Finding a crystal of chosen static permittivity among crystals that contain arsenic

One candidate at a time, the static permittivity of 13 crystals that contain arsenic is calculated with PBE in Quantum ESPRESSO 7.5 until one comes to 13.2 within 0.5. Earlier calculations supply the band gap for the candidates, tabulated here.

| candidate | structure | band gap (eV) |
|---|---|---|
| Li3As | P6_3/mmc | 0.64 |
| Al3GaAs2P2 | Pmm2 | 1.27 |
| Al4AsP3 | Cm | 1.49 |
| Al4AsP3 | P-43m | 1.31 |
| BAs | wurtzite | 1.15 |
| RbAsF6 | R-3 | 4.95 |
| AlAsO4 | I-4 | 4.23 |
| KAsF6 | R-3 | 5.02 |
| NaBeAs | half-Heusler | 1.62 |
| Al2AsP | Pmc2_1 | 1.66 |
| LiMgAs | half-Heusler | 1.37 |
| CaMg2As2 | P-3m1 | 1.25 |
| Cs2AgAsCl6 | Fm-3m | 1.28 |

Earlier results for crystals that contain arsenic show that those with a larger band gap mostly have a lower static permittivity, which guides the choice.

First comes KAsF6. Its static permittivity is 3.8. The last result is too low, so a crystal with a smaller band gap comes next: NaBeAs, at 1.62 eV. It gives 13.3. This crystal is the one sought, and the search ends.